The task is to find the thickness of a film with (10-10) faces that gives ZnTe (wurtzite) a minimum direct gap of 2.96 eV. The result may differ from the target by 0.03 eV. Each run uses PBE0@PBE in GPAW 26.7.0. Before these calculations, the structures were relaxed with another method. That method was PBE. The only settings that can be computed are 3.8, 7.5, 11.3 and 15.1 Å.

We begin with a run at 3.8 Å. This gives 3.66 eV.
With the starting setting at the edge of what is available and its result above the target, the search can only proceed in one direction. It moves to 11.3 Å, where the calculation returns 3.09 eV.
The change was in the right direction. It was too small. A run further on, at 15.1 Å, gives 2.98 eV.
The result lies within the tolerance. The search took three runs in total.